### Matching a set formation energy within crystals that contain lithium

We look among 10 crystals that contain lithium for one whose formation energy is -0.826 eV/atom, to within 0.100 eV/atom. Each candidate is calculated separately with MACE-MPA-0 in MACE.

Earlier calculations give the mean nearest-neighbour distance for each candidate, as follows.

| candidate | structure | mean nearest-neighbour distance (Å) |
|---|---|---|
| Li2AgSb | Cmcm | 2.78 |
| LiTaO3 | C2/c | 1.98 |
| LiInTe2 | Fd-3m | 3.02 |
| Li2VSe2 | P-4m2 | 2.55 |
| Na3Li2Ag3Se4 | Cm | 2.70 |
| KLiNb2Se6 | R32 | 2.64 |
| LiYO2 | P6_3/mmc | 1.93 |
| CaLi4ZnSn2 | R-3m | 2.80 |
| Li2Fe2AsP | P4mm | 2.39 |
| LiAuIr2O6 | R3 | 2.01 |

Earlier results for crystals that contain lithium show that those with a larger mean nearest-neighbour distance mostly have a higher formation energy. That guides the choice here.

Starting with Li2AgSb, we get a formation energy of -0.405 eV/atom. Too high. So next a crystal with a smaller mean nearest-neighbour distance: KLiNb2Se6, whose mean nearest-neighbour distance is 2.64 Å. It gives -0.720 eV/atom. A linear estimate puts the required mean nearest-neighbour distance at about 2.59 Å. Among the remaining crystals Li2VSe2, at 2.55 Å, is nearest. Its result is -0.815 eV/atom. So this is the crystal we were looking for.